Goal: among 11 crystals that contain sulfur, one with a volume per atom of 18.636 Å³, within 0.200 Å³. Candidates run one by one with optB88-vdW in VASP.

The candidates, with mean atomic mass as already known:

| candidate | structure | mean atomic mass (u) |
|---|---|---|
| Ge2SeS | R-3m | 64.1 |
| TaSnS4 | P-6m2 | 71.3 |
| WTeS | R3m | 114.5 |
| ZrHfSO | P3m1 | 79.4 |
| AgS2N | Imm2 | 46.5 |
| SiS2 | CdI2 type | 30.7 |
| SnS2 | P6_3/mmc | 60.9 |
| ScTlS2 | P6_3/mmc | 78.4 |
| Pb2TeS | R-3m | 143.5 |
| GeS | Pnma | 52.3 |
| MoSnS4 | P-6m2 | 57.1 |

In earlier results for crystals that contain sulfur, the volume per atom is mostly larger when the mean atomic mass is higher. This is used to pick candidates.

Ge2SeS first: 21.760 Å³.

This is too high, so a crystal with a lower mean atomic mass is taken next: AgS2N, whose mean atomic mass is 46.5 u. It gives 18.476 Å³.

This crystal meets the target of 18.636 Å³ within tolerance. Search ends.